### Search for a wanted effective hole mass among crystals that contain scandium

We look for a crystal with an effective hole mass of 0.41 mₑ, within 0.06 mₑ, among 14 crystals that contain scandium. Candidates are calculated one at a time with PBE, using SIESTA.

The table below lists the band gap of every candidate, taken from earlier calculations.

| candidate | band gap (eV) |
|---|---|
| Sc4Se3O3 (R32) | 0.608 |
| ScAlO3 (R-3c) | 3.930 |
| ScIn3N4 (Cm) | 0.689 |
| LiScAg2Cl6 (Fm-3m) | 1.767 |
| Sc5InN6 (P2/m) | 0.513 |
| ScSbTe3 (Cc) | 0.550 |
| YScP2O8 (I-4m2) | 4.109 |
| Sc2PbSe4 (Pnma) | 1.222 |
| YScAl2O6 (R32) | 4.005 |
| ScBN2 (Pna2_1) | 1.799 |
| ScB3N4 (Cm) | 0.831 |
| Sc2Al3InN6 (Amm2) | 0.676 |
| YSc2InN4 (Cmme) | 0.750 |
| LaScAl2O6 (R32) | 3.686 |

Among crystals that contain scandium, a larger band gap has mostly gone together with a larger effective hole mass in earlier results, and the search uses this to choose the next candidate.

1. The search begins with ScAlO3. Its effective hole mass is 0.91 mₑ.
2. That is too high. A candidate with a smaller band gap is needed, so LaScAl2O6 (3.686 eV) comes next and gives 1.00 mₑ.
3. With LaScAl2O6, the value moved away from the target despite the rule of thumb, so the band gap is not the whole story. The search carries on from here. Since the value is too high, the next choice is ScBN2, with a smaller band gap of 1.799 eV. The result is 1.02 mₑ.
4. Contrary to the rule of thumb, ScBN2 moved the result further from the target. This shows that the band gap is not all that matters. We continue. Since the value is too high, the next choice is Sc5InN6, with a smaller band gap of 0.513 eV. The result is 0.43 mₑ.

The result lies within the tolerance, which makes this the crystal the search set out to find.